The task is to find, among 13 crystals of space group Cm that contain arsenic, a crystal whose longitudinal speed of sound is 4.42 km/s within 0.07 km/s. We use PBEsol in VASP 6.6.1 and calculate one candidate after the other. The table below lists the volume per atom for each candidate, taken from earlier calculations.

```
candidate    volume per atom (Å³)
Al4As3P                    22.273
Al5SbAs3P                  23.539
Al2AsP                     21.648
Al2In3As3P2                24.879
Al2In3SbAs4                27.158
Al4Sb2AsP                  25.209
In2CdSnAsP3                25.931
Al2InAsP2                  22.761
AlIn2BiAs2                 29.093
Al3InSbAs3                 25.651
AlGaIn2As3P                24.669
Ga5SbAs4                   23.777
Al2Ga3Sb4As                27.596
```

Earlier results tell us something useful here: among crystals of space group Cm that contain arsenic, the longitudinal speed of sound is mostly lower when the volume per atom is larger. The choice of candidates follows this trend.

Our first run is for Al2AsP, which gives 6.66 km/s. The result is above the target. We therefore pick a crystal with a larger volume per atom, Al2Ga3Sb4As (27.596 Å³), and get 4.45 km/s. That meets the target of 4.42 km/s within the tolerance, so this is the crystal we wanted.